### Pressure as a means to set the density of WS3 (P6/mmm)

The aim here is to find the pressure that gives WS3 (P6/mmm) a density of 4.634 g/cm³, within 0.020 g/cm³. All runs use PET-OMAD-S, in UPET. Runs are available only at 0, 2, 4 and 6 GPa.

The search starts at 0 GPa. This gives 4.307 g/cm³.

The result so far is too low. Since pressure raises the density, the next setting is 2 GPa. It gives 4.418 g/cm³.

A straight line through the last two points crosses the target at about 5.9 GPa. The run at 6 GPa, the nearest setting, gives 4.622 g/cm³.

This meets the target of 4.634 g/cm³ within the tolerance. The search is complete.